The lattice parameter a of In4Sb3As (P-43m) as a function of share of Sb replaced by P: work so far

Using PET-OMat-S in UPET, we search for the share of Sb replaced by P that brings the lattice parameter a of In4Sb3As (P-43m) to 6.1972 Å, accepting any result within 0.0300 Å. We can run the calculation at 0, 33.3, 66.7 and 100 %, but not at settings between these values.

The search begins at 0 %, with a result of 6.5260 Å.

The first run already used the setting at the end of the range, and its value came out too high. Only settings on one side remain, so the next run used 66.7 %, which gave 6.1896 Å. This lies close enough to the target value of 6.1972 Å, so no further runs are needed.